**Screening of crystals that contain niobium by density**

The task is to find which of 11 crystals that contain niobium has a density of 8.10 g/cm³, within 0.20 g/cm³. The density is calculated for one candidate at a time with AM05 in VASP. The mean atomic mass is already known for every candidate and is listed below.

```
candidate	structure	mean atomic mass (u)
NbGaO4	P-4m2	38
Ti2NbGe6	C222	69
NbSiC2	P6_3mc	36
NbSnPb2O6	P4/mmm	72
NbRu	CsCl type	97
TaNbN2	Pmm2	75
NbN	WC type	53
NbVCO	P3m1	43
TaNbTe8	P422	129
Li2TaNbN2Cl2	P-6m2	48
Nb3B2	P4/mbm	60
```

Previous results for crystals that contain niobium point to a common tendency, namely that a higher mean atomic mass mostly accompanies a higher density. This informs the choice.

1. Starting with NbVCO, the result was 7.25 g/cm³.
2. Too low. Following the rule of thumb, Nb3B2 was chosen next for its higher mean atomic mass of 60 u, and it gave 7.97 g/cm³.

The result matches the target of 8.10 g/cm³, so this is the crystal that was looked for. The search took two runs.